Among 11 crystals of four elements, I searched for the one whose density is 6.845 g/cm³, with a tolerance of 0.200 g/cm³. I calculated the density for each candidate in turn using PET-OMAD-S in UPET 0.3.1. The table below lists the mean atomic mass of each candidate, which was already known.

```
candidate     structure  mean atomic mass (u)
YScIn2N4             Pm                    52
Mg2SiGeN4            Pc                    26
Ga3AsPN            P3m1                    55
Sc2GaInN4          Fmmm                    41
Zn2Hg3Te3Se2        R3m                   127
Na2TiMoO6            R3                    29
TaW2MoN4           P3m1                    88
Al2GaIn2As5         R3m                    73
YGaInN3              Cm                    53
BaSrPd4P4          C2/m                    77
TaV2CN2            Amm2                    54
```

I chose the next candidate based on earlier results for crystals of four elements, where a higher mean atomic mass usually comes with a higher density. The first candidate I calculated was TaV2CN2, and its density came out as 9.576 g/cm³. Since the result was above the target, I moved to a lower mean atomic mass and tried Mg2SiGeN4 (26 u), which gave 3.799 g/cm³. The straight line through the two most recent results meets the target at a mean atomic mass of about 41 u. The nearest candidate still left was Sc2GaInN4 (41 u), which gave 6.154 g/cm³. A linear estimate from the last two results pointed to a mean atomic mass of about 45 u. I picked YScIn2N4, with 52 u, as the closest remaining crystal and obtained 6.887 g/cm³. I took this crystal as the answer, having made four runs.